# AlP (zinc blende): matching a target strain normal to the plane by varying the biaxial strain in the (001) plane

The task was to set the biaxial strain in the (001) plane so that AlP (zinc blende) had a strain normal to the plane of -1.210 %, within 0.200 %. Calculations with PBE in VASP answered it. The answer had to come from runs at -1.6, -0.8, +0.8 and +1.6 %. Those were the only settings allowed.

First we tried -1.6 %. That gave 1.534 %. The current value was too high. The next step followed from the fact that a crystal that is stretched in a plane usually gets thinner across it. We chose -0.8 %. It gave 0.773 %. A linear estimate put the target at about +1.28 %. The next run used +1.6 %, the nearest setting. Result: -1.587 %. The runs at -0.8 % and +1.6 % bracketed the target. The next run was at +0.8 %, in between. It gave -0.787 %. No setting met the tolerance. The target of -1.210 % lay between the results of two neighbouring settings, +0.8 % and +1.6 %. Of the two, +1.6 % came closer, with -1.587 %. Joining the two results by a straight line gave about +1.22 % for the target.